## Tuning the lattice parameter a of NiIrRu2Si8 (R3m) by pressure

This search looks for the pressure at which NiIrRu2Si8 (R3m) has a lattice parameter a of 3.742 Å, within 0.009 Å. Each run uses PBE in the unnamed code. Runs are available only at 0, 5, 10, 15 and 20 GPa.

The first setting is 10 GPa. It gives 3.781 Å.

So far the result is too high. Because pressure usually shortens the lattice parameters, the search moved to 20 GPa. That run gave 3.710 Å.

A straight line through the last two runs reaches the target at about 15.5 GPa. The nearest available setting is 15 GPa. It gives 3.742 Å.

The search finished after three runs. The last result is within the tolerance.